We look among 12 point defects in crystals that contain molybdenum for one with a substitution energy of 0.9 eV, within 0.1 eV. The substitution energy is calculated for one candidate at a time, with rev-vdW-DF2 in VASP.

Earlier calculations give the distance to the site's neighbours of each candidate:

| candidate | crystal structure | defect | mean distance to neighbours (Å) |
|---|---|---|---|
| MoTe2 | P6_3/mmc | Cl-doped, cell of 24 atoms | 2.485 |
| WMo3Te4Se4 | P3m1 | S-doped, cell of 48 atoms | 2.421 |
| Mo2Se3S | P3m1 | Br-doped, cell of 24 atoms | 2.651 |
| Mo2Te2SeS | P3m1 | Bi-doped, cell of 24 atoms | 3.108 |
| W3MoSe8 | P-6m2 | S-doped, cell of 36 atoms | 2.419 |
| Mo2TeSe3 | P3m1 | Zr-doped, cell of 24 atoms | 2.733 |
| Mo2TeS3 | P3m1 | Se-doped, cell of 24 atoms | 2.529 |
| Mo2TeSeS2 | P3m1 | P-doped, cell of 24 atoms | 2.454 |
| TiMoS4 | P-6m2 | Re-doped, cell of 24 atoms | 2.408 |
| WMo3Te8 | Pm | Sb-doped, cell of 24 atoms | 2.761 |
| TaReMo2S8 | Pmm2 | Br-doped, cell of 24 atoms | 2.616 |
| TaMoSeS3 | P3m1 | Sb-doped, cell of 24 atoms | 2.939 |

In earlier results for point defects in crystals that contain molybdenum, a higher substitution energy mostly comes with a larger distance to the site's neighbours. Candidates are chosen with this in mind. The search begins with S-doped W3MoSe8, which gives -0.6 eV. Below the target, the search moves to a larger distance to the site's neighbours and takes Br-doped Mo2Se3S (2.651 Å). This gives 1.0 eV. The tolerance is met. The search is complete after two runs.